Question: at which biaxial strain in the (001) plane does the density of HfVO4 (Cmmm) reach 7.49 g/cm³, within 0.03 g/cm³? Calculations with PBEsol in VASP answer it. The calculations can be done at -3, -1.5, 0, +1.5 and +3 % and at no other setting.

The first run is at 0 %. It gives 7.36 g/cm³.

Because stretching a crystal usually lowers its density and the current value is too low, the next setting to try is −1.5 %. This yields 7.49 g/cm³.

The result is close enough to the target 7.49 g/cm³. No further run is needed.